**Which biaxial strain in the (001) plane gives CoGe (C2/m) the wanted volume per atom**

Using PET-OMAD-S in UPET, I searched for the biaxial strain in the (001) plane at which CoGe (C2/m) has a volume per atom of 12.97 Å³, to within 0.03 Å³. The available runs cover -1.2, 0, +1.2 and +2.4 % and nothing in between.

At 0 % the result is 12.77 Å³. At this point the value was too low, and it is known that stretching a crystal usually gives it more volume. Following that, I tried +1.2 %, which gave 12.99 Å³. This lies close enough to the target of 12.97 Å³, and I stopped after two runs.